Using HSE06 in the unnamed plane-wave code, we calculate the minimum direct gap of 12 crystals of four elements one at a time until one reaches 1.2 eV, within 0.2 eV. Earlier calculations give the volume per atom of each candidate:

| candidate | structure | volume per atom (Å³) |
|---|---|---|
| ScInB2O6 | R-3 | 10.241 |
| La2ScGaO6 | C2/m | 12.467 |
| ScGaB2O6 | R-3 | 9.279 |
| SnPb4TeSe4 | R3m | 29.907 |
| K2TaNbO6 | R3m | 12.809 |
| LuScB2O6 | R-3 | 10.671 |
| La2ScAlO6 | C2/m | 11.993 |
| Cu2ZnSnS4 | I-42m | 20.187 |
| Li2TaNbO6 | R3 | 10.511 |
| TaNbAg2O6 | R3 | 12.211 |
| GaIn2AsP2 | Cm | 24.666 |
| In2BAsP2 | Cm | 20.878 |

Earlier results for crystals of four elements show that those with a larger volume per atom mostly have a smaller minimum direct gap. We use this to guide the choice. For La2ScAlO6, our first candidate, the minimum direct gap is 5.6 eV. Too high. A larger volume per atom should help, so we try GaIn2AsP2 (24.666 Å³) and get 1.2 eV. The search ends at GaIn2AsP2: it gives 1.2 eV, close enough to 1.2 eV.